The question was at which biaxial strain in the (100) plane the volume per atom of ZrTi3O8 (C222) would reach 11.815 Å³, within 0.020 Å³, and we answered it with PBEsol calculations in VASP 6.6.1. Only the settings -2.4, -1.2, 0, +1.2 and +2.4 % are admissible for the calculations.

At 0 %, the starting point, the calculation gave 12.063 Å³. At this point the value was too high. We knew that stretching a crystal usually gives it more volume, so we moved to -2.4 %, which gave 11.809 Å³. This was close enough to 11.815 Å³, so no further runs were needed. Interpolating between the runs, we found that exactly 11.815 Å³ would have been reached at about -2.34 %.